We want the pressure at which Cu7Ag (P-6m2) has a volume per atom of 13.5 Å³. A deviation of up to 0.1 Å³ is acceptable. The calculations use PET-OMat-S in UPET 0.3.1. Runs are available only at 0, 3, 6, 9 and 12 GPa.

The starting point is 0 GPa. There the value is 13.8 Å³. So far the value is too high. We know that pressure lowers the volume per atom. The search therefore moves to 3 GPa. The result is 13.5 Å³. The result is close enough to 13.5 Å³. The search is complete after two runs.